# Search over biaxial strain in the (001) plane for a prescribed density in KTaO3 (cubic perovskite)

The aim is to find the biaxial strain in the (001) plane at which the density of KTaO3 (cubic perovskite) equals 7.269 g/cm³ to within 0.020 g/cm³. Calculations were performed with r2SCAN in VASP 6.6.1. The computed settings are restricted to -3.6, -2.4, -1.2 and 0 %.

The initial calculation at 0 % yields 6.976 g/cm³. It is known that stretching a crystal usually lowers its density. As the value so far is too low, the next run used −2.4 % and yielded 7.256 g/cm³. This is within the tolerance, and the search ends after two runs.